# Screening crystals with the cubic perovskite structure that contain oxygen for a target lattice parameter a

One by one, 14 crystals with the cubic perovskite structure that contain oxygen can be calculated with SevenNet-l3i5 in SevenNet. The question is which of them has a lattice parameter a of 4.13 Å, within 0.01 Å.

The mean atomic masses of all candidates are known from the start:

```json
[
  {"candidate": "HfGeO3", "mean atomic mass (u)": 60},
  {"candidate": "BaSiO3", "mean atomic mass (u)": 43},
  {"candidate": "MgTiO3", "mean atomic mass (u)": 24},
  {"candidate": "GeSnO3", "mean atomic mass (u)": 48},
  {"candidate": "CaTaO3", "mean atomic mass (u)": 54},
  {"candidate": "LiNbO3", "mean atomic mass (u)": 30},
  {"candidate": "NaNbO3", "mean atomic mass (u)": 33},
  {"candidate": "SrTiO3", "mean atomic mass (u)": 37},
  {"candidate": "YTiO3", "mean atomic mass (u)": 37},
  {"candidate": "CdTiO3", "mean atomic mass (u)": 42},
  {"candidate": "SrSiO3", "mean atomic mass (u)": 33},
  {"candidate": "SrGeO3", "mean atomic mass (u)": 42},
  {"candidate": "PbZrO3", "mean atomic mass (u)": 69},
  {"candidate": "BaPbO3", "mean atomic mass (u)": 79}
]
```

A pattern from earlier results for crystals with the cubic perovskite structure that contain oxygen helps here: those whose mean atomic mass is higher mostly have a lattice parameter a that is larger.

Calculated first, SrGeO3 yields a lattice parameter a of 3.86 Å. The value falls short, which calls for a higher mean atomic mass. Next comes PbZrO3, with 69 u, and it yields 4.21 Å. If the last two results are joined by a straight line, the target falls at a mean atomic mass of roughly 63 u. Of the remaining crystals, HfGeO3 (60 u) is nearest, and it yields 4.09 Å. Across three runs, the results and the guiding rule narrowed the likely mean atomic mass of the wanted crystal to between 60 u and 69 u. Yet the list of untried candidates holds none in that range. The search therefore closes with HfGeO3 as the closest result, at 4.09 Å.